Tuning the lattice parameter c of Al4SbAsP2 (Pmm2) by changing the pressure

Our goal was a lattice parameter c of 5.604 Å, within 0.009 Å, for Al4SbAsP2 (Pmm2). The question was which pressure gave this, and we found out by calculation with PBEsol in GPAW 26.7.0. We could only run calculations at 0, 2, 4 and 8 GPa, so we limited the search to these settings.

We began with a run at 8 GPa, which gave 5.504 Å.

We were too low at this stage. Since pressure usually shortens the lattice parameters, we moved to 4 GPa, on the side that should correct this. That run gave 5.585 Å.

Still short of the target, we kept going in the same direction to 2 GPa. The result was 5.631 Å.

No available setting gave a value within the tolerance. The target of 5.604 Å was between the results for 2 GPa and 4 GPa, and since these two were neighbours, there was nothing left to test between them. We recorded 4 GPa as the closest, with 5.585 Å, and noted that a straight line between the two results crossed the target at about 3.2 GPa.